# Determination of the share of Ti replaced by Sn that sets the volume per atom of HfTi3O8 (Immm)

The aim is to find the share of Ti replaced by Sn at which HfTi3O8 (Immm) has a volume per atom of 11.003 Å³, within 0.060 Å³. The volume per atom is calculated with r2SCAN in GPAW. Runs are possible only at the following settings: 0, 33.3, 66.7 and 100 %.

At 100 %, the first calculation yields 12.181 Å³. Because the starting setting lies at the edge of the range and its result is too high, the remaining settings all lie on one side. Of these, 66.7 % is run next and yields 11.790 Å³. The direction was right, the step too short. A run at 0 % gives 10.990 Å³. This meets the target of 11.003 Å³ within the tolerance, and the search is complete after three runs.